### Finding the number of layers that gives BN (P-6m2) a target band gap

We want the band gap of BN (P-6m2) to come to 4.91 eV, give or take 0.02 eV, and we look for the number of layers that does this. Each run is an SCAN calculation in VASP. The crystal structures were relaxed beforehand with a different method, rev-vdW-DF2. Only 1, 2, 3 and 5 layers can be chosen as settings for a run.

The first run, at 2 layers, gives 4.97 eV. Since the result is too high and one run gives no direction, we add a run at 5 layers. It gives 4.84 eV.

The target lies between the results at 2 layers and 5 layers, so we try 3 layers, which lies between them. It gives 4.90 eV. That is within the tolerance, and the search ends here.